**A search among crystals of space group P3m1 for a given effective electron mass: progress report**

We are looking for a crystal among 13 crystals of space group P3m1 whose effective electron mass is 0.070 mₑ, to within 0.008 mₑ. Each candidate is calculated with PW91 in SIESTA 5.4.2, one after the other. For each candidate, the minimum direct gap is known from previous calculations, as listed below.

| candidate | minimum direct gap (eV) |
|---|---|
| Si2SnC3 | 2.46 |
| Mg3TeSeS | 1.48 |
| AlGa2N3 | 2.22 |
| AlGaInN3 | 0.73 |
| AlInB2N4 | 0.90 |
| SrGaSiH | 0.99 |
| ScGaSb2 | 0.39 |
| Mg3CdO4 | 1.20 |
| GaAl3N4 | 3.23 |
| Zn6SeS5 | 1.74 |
| CdZnS2 | 1.43 |
| ScGaAs2 | 0.74 |
| Y2AlInN4 | 1.11 |

Among crystals of space group P3m1, a larger minimum direct gap has mostly gone together with a larger effective electron mass in earlier results. That trend helps decide which candidate to try next.

Our first calculation was for Mg3CdO4. Its effective electron mass is 0.305 mₑ.

Too high. We therefore moved to a smaller minimum direct gap and took ScGaSb2, with 0.39 eV. It yields 0.072 mₑ.

That matches the target of 0.070 mₑ within the tolerance, and the search ends after two runs.